The aim is to find the pressure at which the lattice parameter a of Zr4AlN3 (P6_3/mmc) reaches 3.1880 Å, within 0.0030 Å. This is determined with PET-OMAD-S calculations in UPET. Runs are available at 0, 2.5, 5, 7.5 and 10 GPa and at no intermediate or further settings.

Starting at 0 GPa, the calculated value is 3.2184 Å. So far the result is too high. From physics, pressure usually shortens the lattice parameters. Accordingly, 2.5 GPa was run next, and it gave 3.2037 Å. From the last two runs, a linear estimate gives roughly 5.2 GPa. The next run is therefore at 5 GPa, the nearest possible setting, and gives 3.1899 Å. This is sufficiently close to the target of 3.1880 Å, so the search ends after three runs.

The table below lists all runs described above in the order in which they were carried out.

| pressure (GPa) | a (Å) |
|---|---|
| 0 | 3.2184 |
| 2.5 | 3.2037 |
| 5 | 3.1899 |